Using HSE06 in VASP, we calculate the elastic constant C33 of 12 crystals of three elements one by one until we find a value within 10.0 GPa of 208.3 GPa. For each candidate we already have the mean nearest-neighbour distance from previous calculations, as listed here:

| candidate | structure | mean nearest-neighbour distance (Å) |
|---|---|---|
| ZrSiSe4 | I4_1/amd | 2.348 |
| AlAgTe2 | P-4m2 | 2.685 |
| B2AsP | P-4m2 | 1.994 |
| MgCdSe2 | P-4m2 | 2.598 |
| MgSiAs2 | I-42d | 2.421 |
| ScCuSe2 | R-3m | 2.376 |
| MgCdS2 | P-4m2 | 2.477 |
| AlAgS2 | P3m1 | 2.411 |
| LaAlO3 | R-3c | 2.019 |
| Cd2SeS | I-42d | 2.581 |
| B2AsN | P-4m2 | 1.772 |
| CuScO2 | R-3m | 1.908 |

We rely on a trend seen earlier for crystals of three elements: where the mean nearest-neighbour distance is larger, the elastic constant C33 is mostly lower. This helps decide which candidate comes next.

Run 1: AlAgTe2, giving 63.5 GPa. Too low. We move to a crystal with a smaller mean nearest-neighbour distance, namely ScCuSe2 (2.376 Å), which gives 192.3 GPa. A straight line through the last two results suggests a mean nearest-neighbour distance near 2.338 Å. ZrSiSe4, at 2.348 Å, is the nearest remaining candidate and yields 203.1 GPa. Done after three runs: ZrSiSe4 comes out at 203.1 GPa, within tolerance.